A search among films that contain silicon for a chosen ionisation energy

The question was which of 13 films that contain silicon has an ionisation energy of 4.922 eV, within 0.200 eV. The ionisation energy had to be calculated with HSE06 in VASP for one candidate at a time. Before these calculations, the structures were relaxed with PBEsol. From earlier calculations, the band gap of every candidate is already known. The values are as follows.

| candidate | crystal structure | film | band gap (eV) |
|---|---|---|---|
| SiGeO4(110) | I4_1md | 8.6 Å | 4.96 |
| TiSiO4(100) | Cmmm | 15.6 Å | 2.47 |
| SnSiO4(010) | Cmmm | 6.4 Å | 3.24 |
| Si3Cl(111) | – | 9 Å, H-capped, Cl at the surface | 1.62 |
| AlInSi2O7(001) | – | 9 Å, In at the surface | 3.53 |
| SiGe2Br(001) | – | 10 Å, H-capped, Br at the surface | 1.42 |
| CdSiCS(11-20) | P3m1 | 10.0 Å | 1.67 |
| Sc2Si2O7(110) | C2/m | 15.2 Å | 6.13 |
| AlGaSi2O7(001) | – | 9 Å, Ga at the surface | 5.77 |
| SiGe3(10-10) | P6_3mc | 6.9 Å, H-capped | 1.80 |
| SiGe(010) | Imm2 | 12.9 Å, H-capped | 1.11 |
| SiO2(0001) | P3_221 | 9.1 Å | 5.37 |
| SiSnC2(11-20) | R3m | 10.0 Å | 1.12 |

To choose the next candidate, I relied on earlier results for films that contain silicon: those with a larger band gap mostly show a higher ionisation energy.

The search began with AlGaSi2O7(001), which gave 7.945 eV. This value is too high. A smaller band gap was called for, so I chose TiSiO4(100), at 2.47 eV, which gave 8.632 eV. Against the rule of thumb, TiSiO4(100) took the value away from the target, which shows that the band gap is not all that counts. The search continued from there. As the value was too high, I moved to SiGe(010), whose band gap of 1.11 eV is smaller. It gave 4.733 eV. This is the crystal sought. The search took three runs in total.